The pressure is to be found at which CaMnSO2 (P4/mmm) has a mean nearest-neighbour distance of 2.0887 Å, within 0.0010 Å. Calculations are done with LDA in VASP 6.6.1. Calculations are possible at 0, 2, 4 and 6 GPa and at no other setting.

The first run is made at 6 GPa. Result: 2.0735 Å.

So far the result is too low. It is known that pressure usually brings the atoms closer together. The next setting was therefore 4 GPa, which gave 2.0813 Å.

A linear estimate from the last two runs puts the target near 2.1 GPa. The closest setting available is 2 GPa, which gives 2.0894 Å.

With this, the target of 2.0887 Å is matched within the tolerance. The search ends here.